Searching crystals of space group R3m for a specified Young's modulus

The aim is to identify, among 10 crystals of space group R3m, a crystal whose Young's modulus is 283.63 GPa within 10.00 GPa. Candidates are calculated sequentially with PBE, using the unnamed plane-wave code.

The mean nearest-neighbour distance of each candidate is known from earlier calculations and is listed below.

\begin{tabular}{lr}
\hline
candidate & mean nearest-neighbour distance (Å) \\
\hline
CaSiGe & 2.694 \\
SiGe4SnN8 & 1.919 \\
YSc3InN5 & 2.296 \\
InAlSb2 & 2.737 \\
LiYTe2 & 2.862 \\
MgBe3Te2S2 & 2.308 \\
SiSnC2 & 1.962 \\
ZnGaTlO4 & 2.024 \\
Zn2AlGaIn2O8 & 1.986 \\
Mg4TeSe3 & 2.618 \\
\hline
\end{tabular}

Within crystals of space group R3m, earlier results associate a larger mean nearest-neighbour distance mostly with a lower Young's modulus, which guides the choice. InAlSb2 is calculated first. Its Young's modulus is 59.61 GPa. Since the value falls short of the target, the search moves to a smaller mean nearest-neighbour distance and takes ZnGaTlO4 (2.024 Å). Its result is 122.46 GPa. As the result lies below the target, SiSnC2 is chosen next for its smaller mean nearest-neighbour distance of 1.962 Å. It yields 275.73 GPa. This lies within the tolerance, which identifies this crystal as the one sought.